The question was at which share of Se replaced by Te the lattice parameter a of HfSe2 (single layer) would be 3.826 Å, with a tolerance of 0.010 Å. It was answered by runs with PBE in GPAW. The runs were restricted to the following settings: 0, 25, 50, 75 and 100 %.

A first calculation at 50 % yielded 3.864 Å. With the result too high and no direction yet known, the next run was placed at 100 %. It gave 3.974 Å.

The straight line through the two most recent results crossed the target near 33 %. At 25 %, the nearest available setting, the result was 3.819 Å. This lay within the tolerance, and no further settings were tried.

The runs described above are listed below in the order in which they were made.

| share replaced (%) | a (Å) |
|---|---|
| 50 | 3.864 |
| 100 | 3.974 |
| 25 | 3.819 |